Target: band gap of 1.053 eV for GaAs (zinc blende), within 0.020 eV. Setting to vary: share of Ga replaced by Al. Calculations with LDA in CP2K. Settings are limited to 0, 25, 50, 75 and 100 %. Other values cannot be run.

First run at 75 %: 1.101 eV.

Too high. One run does not show which way to go. Second run at 100 %: 1.518 eV.

Wrong way. Tried the other side, at 50 %: 1.044 eV.

That is within the tolerance. We stop here.

Table of runs, in order:

| share replaced (%) | band gap (eV) |
|---|---|
| 75 | 1.101 |
| 100 | 1.518 |
| 50 | 1.044 |